The question addressed here is which of 12 films with (010) faces has an ionisation energy of 4.4 eV, within 0.1 eV. The ionisation energy is calculated with PBE in VASP, one candidate at a time.

Earlier calculations provide the mean nearest-neighbour distance for each candidate, as given in the following table.

```
candidate        crystal structure    film  mean nearest-neighbour distance (Å)
InCuSeS(010)                    Cc   4.1 Å                                 2.36
Al4GaSb4As(010)                 Cm   6.5 Å                                 2.60
GaIn2Sb3(010)                 Imm2  20.7 Å                                 2.76
HfO2(010)                   Pca2_1  10.1 Å                                 2.06
ZnCd2Te2S(010)                  Cm   6.6 Å                                 2.51
ZnCdHgTe3(010)                Imm2   6.9 Å                                 2.74
Sb2Te2Se(010)                   Pm  10.5 Å                                 2.80
Mg2ZnO3(010)                  Immm   8.5 Å                                 2.12
NaNO2(010)                    Imm2   8.2 Å                                 1.56
ZnGeN2(010)                 Pna2_1   9.7 Å                                 1.88
AlGa2InP4(010)                  Cm   4.0 Å                                 2.34
Al2GaAs2P(010)                Imm2   6.0 Å                                 2.42
```

Within films with (010) faces, earlier results show a lower ionisation energy mostly accompanying a larger mean nearest-neighbour distance, which guides the selection.

For Mg2ZnO3(010), the first candidate, the calculated ionisation energy is 5.0 eV. With the value too high, Al2GaAs2P(010) is chosen next for its larger mean nearest-neighbour distance of 2.42 Å. Its result is 5.4 eV. For Al2GaAs2P(010), the result deviates further from the target, which the rule of thumb does not predict. Factors other than the mean nearest-neighbour distance evidently contribute, and the search continues. Since the value is too high, a candidate with a larger mean nearest-neighbour distance follows, namely GaIn2Sb3(010) with 2.76 Å. The calculation gives 4.4 eV. This candidate meets the target of 4.4 eV: GaIn2Sb3(010) gives 4.4 eV. The search required three runs.